At what pressure does the volume per atom of Mg2Si (antifluorite) reach 20.684 Å³, to within 0.090 Å³? We answer this with PET-MAD-S 1.6 calculations in UPET 0.3.1. Calculations are available only at 0, 1.5, 3, 4.5 and 6 GPa, so the answer has to be one of these settings.

At 0 GPa, the starting point, the result is 21.137 Å³. Because pressure lowers the volume per atom and the current value is too high, the search moves to 1.5 GPa. The result there is 20.645 Å³.

That is close enough to 20.684 Å³, and the search stops after two runs. If we interpolate between the runs, we find that precisely 20.684 Å³ corresponds to about 1.38 GPa.